The task is set for GaCuSe2 (I-42d). At which biaxial strain in the (110) plane does its minimum direct gap come to 0.297 eV, within 0.006 eV? Calculations with TM in VASP 6.6.1 are used to answer this. The crystal structures were relaxed beforehand with r2SCAN. This is a different method. Available settings: 0, +0.75, +1.5 and +2.25 %. No other settings can be run.

At 0 %, a first value of 0.403 eV is obtained.

Too high a value was returned by the first run. That run had been made at an extreme setting. For this reason the remaining candidates all lie on one side, and +0.75 % is taken next. The result is 0.366 eV.

By a linear estimate, about +2.15 % is needed. This is rounded to +2.25 %. There, 0.293 eV is obtained.

The tolerance is met, so no further runs are needed.